Which of the 13 crystals that contain tantalum reaches a formation energy of -1.6847 eV/atom, within 0.1000 eV/atom? To answer this, SevenNet-0 calculations in SevenNet 0.13.0 are run for one candidate at a time. Each candidate's mean nearest-neighbour distance, known from earlier calculations, appears in the following table.

| candidate | structure | mean nearest-neighbour distance (Å) |
|---|---|---|
| TaNbBi2O8 | Pm | 2.052 |
| Ta2W2Si5Ge3 | Pm | 2.637 |
| Hf2Ti3TaN6 | Cm | 2.156 |
| Ta3WMo2 | P4/mmm | 2.804 |
| Ta3V7Ge6 | P-62m | 2.533 |
| TaWSi4 | Cmmm | 2.656 |
| Ba2ZrTaO6 | P4/mmm | 2.249 |
| SrCaTa2O6 | Amm2 | 2.156 |
| Ba2HfTaO6 | Fm-3m | 2.240 |
| TaW3Si7Ge | Imm2 | 2.616 |
| TaNb3N4 | Pmm2 | 2.231 |
| Y2TaNbO8 | P-4m2 | 2.036 |
| YTaPb2O6 | P4/mmm | 2.208 |

For crystals that contain tantalum, earlier results point to a link: a larger mean nearest-neighbour distance usually comes with a higher formation energy. The search uses this as a guide.

A first calculation, for TaNbBi2O8, yields a formation energy of -2.0087 eV/atom. With the result too low, Hf2Ti3TaN6 is chosen for its larger mean nearest-neighbour distance of 2.156 Å. It yields -1.6809 eV/atom. This crystal is the one the search was looking for, found after two runs.